Band gap of films that contain iodine: search for a target value

Which of 11 films that contain iodine has a band gap of 1.106 eV, within 0.100 eV? The band gap is calculated with PBEsol in the unnamed code, one candidate at a time.

For each candidate, the mean nearest-neighbour distance is known from earlier calculations:

```
candidate	crystal structure	film	mean nearest-neighbour distance (Å)
SrBiIO2(100)	Cmcm	8.8 Å	2.4430
PtI2(001)	P2_1/c	13.6 Å	2.5981
Na3I2Br(11-20)	P-6m2	8.6 Å	2.9662
CuAgI2(11-20)	P3m1	10.8 Å	2.5871
La2C3I(001)	–	13 Å, I at the surface	2.0193
Cs3Rb3IBr2Cl3(010)	Cmm2	8.7 Å	3.4636
InI(010)	–	12 Å, In at the surface	3.1883
AlGaAg2As2I2(100)	C2	6.1 Å	2.5233
NaInI2(010)	–	12 Å, Na at the surface	3.1701
KInI2(010)	–	12 Å, K at the surface	3.3362
Cd2As3I(001)	C2/c	15.6 Å	2.5985
```

Among films that contain iodine, a larger mean nearest-neighbour distance has mostly gone with a larger band gap in earlier results. The search uses this to pick the next candidate.

A first calculation for Na3I2Br(11-20) yields 3.612 eV. With the value too high, the next candidate is La2C3I(001), with a smaller mean nearest-neighbour distance (2.0193 Å). It yields 0.000 eV. By a straight line through the two latest results, the target lies near a mean nearest-neighbour distance of 2.3092 Å. The nearest remaining candidate is SrBiIO2(100), with 2.4430 Å, which gives 1.136 eV. This crystal satisfies the target, and no further candidates are needed.